## A target band gap among crystals of space group Cmcm

The aim is a crystal with a band gap of 5.086 eV, within 0.200 eV, chosen from 10 crystals of space group Cmcm. Candidates are calculated one by one with HSE06@PBE in GPAW. These values rest on structures that had already been relaxed, using r2SCAN rather than the present method.

I already know the mean atomic mass of all candidates. Here it is:

| candidate | mean atomic mass (u) |
|---|---|
| Ag2S | 82.60 |
| SrHfO3 | 62.82 |
| Ta3N5 | 76.61 |
| NaSbO3 | 38.55 |
| CdSO4 | 34.74 |
| NaBF4 | 18.30 |
| CsAgO | 85.59 |
| TlPbI3 | 158.46 |
| NaBH4 | 6.31 |
| LiI | 66.92 |

Within crystals of space group Cmcm, earlier results point to a trend: the mean atomic mass and the band gap mostly move in opposite directions. I choose the next candidate with this in mind. Starting with CsAgO, I get 2.591 eV. The result is too low. The next candidate should have a lower mean atomic mass, so I take NaSbO3, with 38.55 u, and obtain 2.519 eV. The rule of thumb does not hold for NaSbO3, whose result moved away from the target. Evidently the mean atomic mass is not everything. The search goes on. Since the value lies below the target, I choose a crystal with a lower mean atomic mass. This is NaBH4 (6.31 u), which gives 7.900 eV. A straight line through the last two results puts the target at a mean atomic mass of about 23.17 u. Of the crystals left, NaBF4 comes nearest, at 18.30 u, and it gives 10.580 eV. This goes against the rule of thumb: NaBF4 takes me further from the target. So the mean atomic mass is not the whole story, and I keep going. Since the value lies above the target, I choose a crystal with a higher mean atomic mass. This is CdSO4 (34.74 u), which gives 5.186 eV. That is within the tolerance, so this is the crystal I was looking for.